A target electron affinity among sheets that contain arsenic

The runs below search 9 sheets that contain arsenic for one with an electron affinity of 4.4 eV, within 0.1 eV. Candidates are taken in turn, and each is calculated with HSE06 in VASP 6.6.1. The calculations start from crystal structures that had previously been relaxed with PBE. Earlier calculations give the band gap of each candidate, and these values are listed in the following table.

| candidate | band gap (eV) |
|---|---|
| BiAs3Te4Se2 | 0.978 |
| As4Se5S | 2.695 |
| As2S3 | 3.258 |
| AsI3 | 2.872 |
| GeAs | 2.087 |
| AsN | 2.885 |
| SiAs | 2.395 |
| As2Se3 | 2.583 |
| SbAsN2 | 2.742 |

The choice of candidates followed a trend seen in earlier results for sheets that contain arsenic, where a larger band gap mostly comes with a smaller electron affinity.

Calculating As2S3 first yields an electron affinity of 3.4 eV. Since the value lies below the target, the search moves to a smaller band gap and takes GeAs (2.087 eV), which yields 3.5 eV. That result is too low, so the next candidate is a crystal with a smaller band gap: BiAs3Te4Se2, whose band gap is 0.978 eV. It gives 4.4 eV. This crystal is the one that was looked for, and the search stopped here.